This search looks among 10 films that contain zinc for one whose ionisation energy is 5.56 eV within 0.06 eV, calculating candidates one by one with PBEsol in GPAW.

The candidates and their mean nearest-neighbour distances, known from earlier calculations, are listed below.

| candidate | crystal structure | film | mean nearest-neighbour distance (Å) |
|---|---|---|---|
| NaZnAs(100) | P4/nmm | 8.2 Å | 2.644 |
| ZnCd2Te3(100) | I-4m2 | 4.5 Å | 2.652 |
| ZnCd4Se3S2(100) | Imm2 | 8.3 Å | 2.442 |
| ZnHgSeS(11-20) | R3m | 4.1 Å | 2.341 |
| MgZnSe2(11-20) | P3m1 | 4.1 Å | 2.405 |
| ZnCdSe2(11-20) | P3m1 | 8.3 Å | 2.449 |
| Zn4Te2SeS(11-20) | P3m1 | 10.2 Å | 2.425 |
| BaZn2P2(101) | I4/mmm | 7.6 Å | 2.546 |
| MgZn4S5(100) | I-4 | 8.6 Å | 2.222 |
| ZnCd2SeS2(100) | I-4m2 | 8.1 Å | 2.407 |

The choice of candidates was guided by earlier results for films that contain zinc, in which a larger mean nearest-neighbour distance mostly came with a lower ionisation energy.

For the first candidate, Zn4Te2SeS(11-20), the calculation gives 5.30 eV.

The result is below the target, so MgZnSe2(11-20), with a smaller mean nearest-neighbour distance of 2.405 Å, is calculated next and gives 6.25 eV.

The result is above the target, so ZnCd2SeS2(100), with a larger mean nearest-neighbour distance of 2.407 Å, is calculated next and gives 5.72 eV.

After three runs, no untried candidate remains with a mean nearest-neighbour distance between 2.407 Å and 2.425 Å, which is the interval where the results and the guiding rule place the wanted crystal. Of the crystals computed, ZnCd2SeS2(100) came closest, with 5.72 eV.